This search went through 10 crystals that contain gallium to find one with a volume per atom of 16.04 Å³, within 0.50 Å³, with the volume per atom obtained for each candidate in turn from CHGNet 0.3.0 calculations in the chgnet package.

For all candidates, the mean atomic mass was available in advance, as listed in the following table.

```
candidate,structure,mean atomic mass (u)
GaIn3N4,Pm,58.8
GaN,rock salt,41.9
GaAlSb2,Pm,85.1
GaAl3N4,P-43m,25.8
Al2GaInP4,Pm,45.3
Ga4As3P,P-43m,66.8
LuAl2GaO6,R3,39.5
AlGaIn4N6,P3,53.3
Ga3In2N5,R-3m,50.9
NbGa2,P6_222,77.5
```

Previous results for crystals that contain gallium pointed to a larger volume per atom in those with a higher mean atomic mass, and this served as the guide for the search. The calculation for the first candidate, LuAl2GaO6, gave 10.16 Å³. Since the value was too low, the next candidate had a higher mean atomic mass. This was AlGaIn4N6, with a mean atomic mass of 53.3 u, and it gave 14.25 Å³. A straight line through the last two results put the target at a mean atomic mass of about 59.3 u. Of the candidates left, GaIn3N4 came nearest, at 58.8 u, and it gave 14.89 Å³. A linear estimate from the last two results placed the target near a mean atomic mass of 68.7 u. The closest remaining candidate was Ga4As3P (66.8 u), which gave 22.89 Å³. After four runs, the search was stopped. The results and the search rule placed the mean atomic mass of the wanted crystal between 58.8 u and 66.8 u, and no remaining candidate had a value there. Of the crystals computed, GaIn3N4 came closest, with 14.89 Å³ against the target of 16.04 Å³.